Using SIESTA and LDA, we search for the biaxial strain in the (100) plane at which TaW3S8 (Cm) reaches a volume per atom of 16.644 Å³ within 0.050 Å³. Calculations are available only at the following settings: -2, -1, 0, +1 and +2 %.

To start, we try 0 %, which gives 16.917 Å³.
Recall that stretching a crystal usually gives it more volume. The value so far being too high, the next run takes -2 %, and the result is 16.414 Å³.
Drawing a straight line through the last two points gives an estimate of about -1.1 %. We run the nearest setting, -1 %, and get 16.664 Å³.
Since this result is within the tolerance of the target, no further run is needed.